## Matching a required transverse speed of sound within a set of crystals that contain lithium

The task: among 11 crystals that contain lithium, find one with a transverse speed of sound of 2.9 km/s, give or take 0.1 km/s. Each candidate is calculated separately with SevenNet-l3i5, using SevenNet. We already know the mean atomic mass of every candidate, as listed below.

| candidate | mean atomic mass (u) |
|---|---|
| Li2NbSbO6 (R-3) | 32.45 |
| LiMg2In2Ni3 (P-4m2) | 57.66 |
| LiInS2 (I4_1/amd) | 46.47 |
| Li2TaNbS6 (R-3) | 48.01 |
| LiPtSi (half-Heusler) | 76.70 |
| LiReO4 (Fd-3m) | 42.86 |
| LiAlTe2 (R-3m) | 72.28 |
| Na7LiO8 (C2/m) | 18.49 |
| Li2TiAl (Heusler) | 22.18 |
| CsLiTa2O6 (P4/mmm) | 59.77 |
| LiAu7O4 (C2/m) | 120.81 |

To choose the next candidate, we use a trend from earlier results for crystals that contain lithium: where the mean atomic mass is higher, the transverse speed of sound is mostly lower.

First up is Li2TaNbS6, with a result of 2.7 km/s. This is too low, so a crystal with a lower mean atomic mass is chosen next: LiReO4, with a mean atomic mass of 42.86 u. It gives 1.4 km/s. This time the rule of thumb failed: LiReO4 took us further from the target. The mean atomic mass alone does not decide the outcome. Being below the target, the result points to a lower mean atomic mass. For Na7LiO8 (mean atomic mass 18.49 u), the calculation gave 2.9 km/s. So this crystal is the one we were looking for.